In this example we have 8 crystals of space group R3m and want to find one whose band gap is 2.0 eV, within 0.1 eV. The band gap is calculated for one candidate at a time, using LDA in GPAW 26.7.0. The geometry of each crystal was taken from a previous relaxation, which used HSE06 as its method. To guide the search, we use the mean atomic mass, which is already known for every candidate and is listed in the following table.

| candidate | mean atomic mass (u) |
|---|---|
| GaCdSbSe | 96 |
| CuCSN | 30 |
| SnPbTe2 | 145 |
| ZnAlSbTe | 85 |
| Ge3PbTe4 | 117 |
| AgCSN | 41 |
| SnPbSe2 | 121 |
| InCdSbSe | 107 |

Earlier results for crystals of space group R3m show that those with a higher mean atomic mass mostly have a smaller band gap, and we can use this to guide our choice.

Our first choice is GaCdSbSe. Its band gap turns out to be 0.0 eV. The result is too low. Following our rule, we turn to CuCSN, which has a lower mean atomic mass of 30 u, and obtain 2.0 eV. This crystal therefore meets the target of 2.0 eV within the tolerance, and the search stops after two runs.